Calculations with PBE+D3(BJ) in VASP 6.6.1 were used to find at which biaxial strain in the (0001) plane the density of MgI2 (CdI2 type) came to 4.599 g/cm³, within 0.010 g/cm³. Calculations could be carried out only at -2, -1, 0, +1 and +2 %.

At +2 %, the starting point, the result was 4.472 g/cm³. The result up to this point was too low. Because stretching a crystal usually lowers its density, the setting was changed to +1 %. This gave 4.535 g/cm³.

The straight line through the two most recent results crossed the target near 0.0 %. At 0 %, the nearest available setting, the result was 4.600 g/cm³. This met the tolerance, and the search stopped after three runs.